Among 13 crystals of three elements, we look for a minimum direct gap of 1.23 eV within 0.20 eV, running PBEsol calculations in VASP for one candidate at a time.

Earlier calculations give the formation energy for each candidate, as the table lists.

| candidate | formation energy (eV/atom) |
|---|---|
| NaHS (Pmc2_1) | -0.6982 |
| Al3GaP4 (Cc) | -0.5297 |
| CaCO3 (R-3c) | -2.3601 |
| Ti3Si3N8 (P-6) | -1.2581 |
| ScAlN2 (P-3m1) | -1.6659 |
| LuAlO3 (R3m) | -3.3071 |
| SiCO4 (P6_3mc) | -1.7752 |
| SrZrO3 (I4/mcm) | -3.4058 |
| Li2SeO4 (Cmcm) | -1.4756 |
| Al2In5N7 (C2) | -0.4170 |
| Si2SnC3 (P3m1) | 0.2168 |
| K2SnF6 (Fm-3m) | -2.7148 |
| Al7GaN8 (Pmm2) | -1.3872 |

Earlier results for crystals of three elements show that those with a higher formation energy mostly have a smaller minimum direct gap, and this guides the choice.

The first candidate is LuAlO3, and its minimum direct gap comes out at 3.71 eV. To bring the value down, we take ScAlN2, a crystal with a higher formation energy of -1.6659 eV/atom. The result is 1.27 eV. This crystal is the one the search looks for, so it ends here.